## On the choice of pressure that gives Re (hcp) a desired longitudinal speed of sound

This section follows a search for the pressure that gives Re (hcp) a longitudinal speed of sound of 4.90 km/s, within 0.01 km/s, the longitudinal speed of sound being calculated with PET-OMAD-S in UPET. The calculations, however, can be carried out only at the settings 0, 2, 4 and 8 GPa, and the answer must therefore be sought among these values.

A first calculation at 0 GPa yields 4.88 km/s.

Since the first run used a boundary setting and fell short of the target, there was no choice about the direction in which to proceed. The following run, with 2 GPa, gave 4.91 km/s.

This lies within the tolerance, and the search ends here.

The setting that gives exactly 4.90 km/s lies, by interpolation between the runs, at about 1.33 GPa.